Which biaxial strain in the (001) plane gives Zn5HgSe6 (Pm) a volume per atom of 23.6 Å³, within 0.1 Å³? Runs with Stillinger-Weber in LAMMPS 22 Jul 2025 settle it. Runs are possible only at the following settings: -1, 0, +1 and +2 %.

The search starts at +1 %, with a result of 23.9 Å³. The value so far is too high. Since stretching a crystal usually gives it more volume, the next setting is -1 %. It gives 23.3 Å³.

A straight line through the two latest runs points to about 0.0 %. The run at 0 %, closest to it, gives 23.6 Å³. The result lies within the tolerance, so no further run is needed.